The task is to find the strain along [001] under uniaxial stress at which NiCuPd2Sn4 (C2/m) has a density of 8.855 g/cm³, within 0.005 g/cm³. Calculations with PET-MAD-S 1.6, run in UPET 0.3.1, provide the answer. The available runs cover -2.4, -1.2, 0, +1.2 and +2.4 % and nothing in between.

The search opens at 0 %, where the result is 8.881 g/cm³.

The value so far is too high. Since stretching a crystal usually lowers its density, the next setting to try is +1.2 %, which gives 8.858 g/cm³. At +1.2 %, with 8.858 g/cm³, the target of 8.855 g/cm³ is met. The search took two runs.